This search looks for a net spin moment per atom of 0.65 μB, within 0.03 μB, among 8 crystals that contain mercury. Each candidate is calculated in turn with PBEsol in FLEUR. Previous calculations provide the density of states near the Fermi level for all candidates. The table below collects them.

| candidate | structure | DOS within 0.2 eV of the Fermi level (states/eV per atom) |
|---|---|---|
| Ce3Hg | I4/mmm | 3.4 |
| PrCdHg2 | Heusler | 2.5 |
| FeNiHgPb | P4mm | 0.8 |
| MnNi2Hg | Heusler | 0.7 |
| ErYCdHg | F-43m | 4.6 |
| ZnCrFeHg | P4mm | 0.8 |
| Mn2Ni4HgSi | R-3m | 0.6 |
| CeHgSn | P6_3mc | 2.5 |

In earlier results for crystals that contain mercury, a higher density of states near the Fermi level usually accompanies a smaller net spin moment per atom. Candidates are chosen with this in mind.

The search begins with PrCdHg2. Its net spin moment per atom is 0.57 μB. The result is too low. We therefore pick a crystal with a lower density of states near the Fermi level: FeNiHgPb, at 0.8 states/eV per atom. It gives 0.66 μB. The search is complete after two runs, as this crystal meets the target within the tolerance.